Calculations with PBEsol in SIESTA 5.4.2 were used to determine at which thickness of a film with (11-20) faces the ionisation energy of Ga3AlAs4 (P3m1) came to 5.141 eV, within 0.020 eV. These calculations were based on structures that had earlier been relaxed with PBE. Runs were possible at 4.1, 6.1, 8.1 and 10.1 Å and at no intermediate or further settings.

Starting at 4.1 Å, the first result was 5.493 eV. Since the first run was at the limit of the range and gave too high a value, every remaining candidate lay on one side of it. The following run used 6.1 Å and returned 5.307 eV. The last step had gone the right way but not far enough, so the next run was made further on, at 10.1 Å. It gave 5.130 eV. This met the target within the tolerance, which concluded the search.